# The surface energy of films that contain tungsten: a targeted search

The question addressed here is which of 13 films that contain tungsten reaches a surface energy of 3.5 J/m², allowing a deviation of 0.1 J/m². Candidates were calculated singly with r2SCAN in the unnamed plane-wave code.

The table below gives, for each candidate, the mean nearest-neighbour distance obtained in earlier calculations.

```
candidate        crystal structure    film  mean nearest-neighbour distance (Å)
Ta4W(100)                     I4/m   3.6 Å                                2.655
Ti5Ru4W(101)                P4/mmm   9.0 Å                                2.548
WO2(100)                    rutile   7.5 Å                                1.934
W2MoSi4Ge2(100)               Fmm2   6.9 Å                                2.541
ThWB4(010)                    Cmmm   4.8 Å                                2.053
W3MoSi8(010)                  Cmmm   3.9 Å                                2.490
WMoSi4(100)                   Cmmm  11.4 Å                                2.542
Ta2NbW5(100)                I4/mmm   4.5 Å                                2.638
AlWO4(010)                  P2_1/c   9.0 Å                                1.842
WSiO4(110)                  I4_1md   6.5 Å                                1.706
W3Mo(010)                     Cmmm   6.7 Å                                2.678
NbWSi2C4(11-20)               P3m1   6.3 Å                                1.886
NbWCN(11-20)                  P3m1   8.7 Å                                2.120
```

Within films that contain tungsten, the mean nearest-neighbour distance and the surface energy have mostly risen together in earlier results, those with a larger mean nearest-neighbour distance having a higher surface energy. The next candidate is chosen accordingly.

1. The search begins with Ta4W(100), which gives 3.1 J/m².
2. As the result falls short of the target, the search moves to a larger mean nearest-neighbour distance. The next candidate, W3Mo(010) (2.678 Å), yields 3.5 J/m².

The result falls within the tolerance, so this crystal is the one that was looked for, and the search ends after two runs.